Looking through crystals of three elements for a crystal with a given effective hole mass

We search 10 crystals of three elements for one with an effective hole mass of 1.5 mₑ to within 0.1 mₑ, running PBE calculations in CP2K one candidate at a time. From earlier calculations we already know the minimum direct gap of each candidate:

```
candidate,minimum direct gap (eV)
YAlN2 (R3m),2.45
ScTaO4 (I4_1md),3.37
MgZnO2 (P-4m2),1.72
Zn5CdO6 (P-4m2),0.34
Sr2H3I (P-3m1),2.86
AlGa2N3 (Cm),2.31
HfGeO4 (I-4m2),2.89
Na3BrO (Pm-3m),1.83
Cd2As3I (C2/c),1.08
Y2ZnO4 (R3m),2.33
```

For crystals of three elements, earlier results suggest a simple guide: a larger minimum direct gap usually comes with a larger effective hole mass.

We start with YAlN2, whose effective hole mass comes out as 2.3 mₑ. That is too high, so the next candidate should have a smaller minimum direct gap: Na3BrO, with 1.83 eV. It gives 1.5 mₑ. This is close enough, so the search ends with this crystal after two runs.